# A search over the pressure for a target density of Ta2Al (P4_2/mnm)

Using VASP 6.6.1 at the r2SCAN level, I search for the pressure that brings the density of Ta2Al (P4_2/mnm) to 13.152 g/cm³, with a tolerance of 0.030 g/cm³. For this question I was limited to 0, 2.5, 5, 7.5 and 10 GPa.

At 10 GPa, the first calculation yields 13.308 g/cm³. At this point my result was too high. It is known that pressure raises the density, so the next setting I chose was 5 GPa, and it yielded 12.999 g/cm³. A linear estimate from the last two points gives about 7.5 GPa. I therefore run at 7.5 GPa, the nearest available setting, and get 13.156 g/cm³. This is close enough to 13.152 g/cm³ to meet the tolerance, and I stopped there.